The question is at which biaxial strain in the (100) plane the density of FeB (Pnma) reaches 6.890 g/cm³, within 0.020 g/cm³. Calculations with MACE-MPA-0 in MACE answer it. Runs are available only at -2.4, -1.2, 0, +1.2 and +2.4 %.

Run one is at 0 % and gives 7.088 g/cm³. So far the result is too high. Because stretching a crystal usually lowers its density, the search moved to +2.4 %. That run gave 6.901 g/cm³. This value lies close enough to the target of 6.890 g/cm³. The search is complete.